# CdS (zinc blende): solving for the thickness of a film with (110) faces at a wanted ionisation energy

Target: ionisation energy of CdS (zinc blende) equal to 5.954 eV within 0.005 eV, varying thickness of a film with (110) faces. Method PBEsol, code unnamed. There are no runs outside 6.2, 10.3, 14.4 and 18.5 Å, so intermediate settings cannot be checked.

Starting at 18.5 Å gives 5.980 eV.

Too high at the extreme setting means the remaining settings are all on one side. The next run uses 10.3 Å and returns 5.952 eV.

This meets the target within the tolerance. Total: two runs.